Selecting from crystals that contain strontium by elastic constant C12

Among 11 crystals that contain strontium, we seek one with an elastic constant C12 of 76 GPa ± 3 GPa, computing candidates in turn with PBEsol using GPAW 26.7.0. Each candidate's formation energy, taken from earlier calculations, is listed in the table.

| candidate | structure | formation energy (eV/atom) |
|---|---|---|
| SrSi2 | P4_132 | −0.4118 |
| SrFeO3 | cubic perovskite | −2.0653 |
| SrH2 | fluorite | −0.5494 |
| BaSrTiO4 | I4mm | −3.0795 |
| SrSiAs2 | I-42d | −0.6058 |
| SrAl2 | P6/mmm | −0.1993 |
| BaSr3 | Fm-3m | 0.0049 |
| Sr2PCl | R-3m | −1.7116 |
| Ba2SrSi6 | P-3m1 | −0.4109 |
| Sr2NbAlO6 | Fm-3m | −3.0999 |
| SrO | rock salt | −2.7925 |

Guided by earlier results, in which crystals that contain strontium with a higher formation energy mostly show a lower elastic constant C12, the search proceeds accordingly.

For SrH2, the first candidate, the elastic constant C12 is 21 GPa. Too low. A lower formation energy is needed, so SrO (formation energy −2.7925 eV/atom) is calculated, giving 49 GPa. The result falls short of the target. Next is Sr2NbAlO6, with a lower formation energy of −3.0999 eV/atom, which yields 111 GPa. A linear estimate places the target near a formation energy of −2.9264 eV/atom. The closest remaining candidate, BaSrTiO4 at −3.0795 eV/atom, yields 76 GPa. This is the crystal sought, found after four runs.